Which of these 11 crystals that contain lead reaches a minimum direct gap of 1.525 eV (within 0.080 eV)? We check one candidate after another with PBEsol calculations in GPAW 26.7.0. The mean atomic mass is already known for every candidate, as listed below.

| candidate | structure | mean atomic mass (u) |
|---|---|---|
| CdPbSe2 | R-3m | 119.39 |
| CaTi3Pb2O9 | P4mm | 49.47 |
| HfTi2Pb3O9 | Cmmm | 69.32 |
| CdPb2Te2Se | P3m1 | 143.50 |
| Cs2PbSe3 | C2/m | 118.32 |
| Ti2SnPb3O9 | Cmm2 | 65.34 |
| Cs2SnPbBr6 | Fm-3m | 107.12 |
| SnPbTe2 | P4/nmm | 145.28 |
| ZrTi2Pb3O9 | Pm | 63.50 |
| CaPbC2O6 | R-3 | 36.73 |
| ZrSiGePbO8 | P2 | 43.93 |

For crystals that contain lead, earlier results suggest that the mean atomic mass and the minimum direct gap tend to move in opposite directions: a higher mean atomic mass mostly means a smaller minimum direct gap. That guides which candidate to try. The first candidate, CdPbSe2, gives 0.644 eV. That is too low, so we pick a crystal with a lower mean atomic mass next: HfTi2Pb3O9, whose mean atomic mass is 69.32 u. It gives 2.076 eV. To bring the value down, we choose a crystal with a higher mean atomic mass, namely Cs2SnPbBr6 (107.12 u). The result is 0.750 eV. The search ends here. From the numbers so far and the rule guiding the search, the crystal we want needs a mean atomic mass somewhere between 69.32 u and 107.12 u. None of the candidates still untested falls in that range, so we are stopping. The best we saw was HfTi2Pb3O9, with 2.076 eV.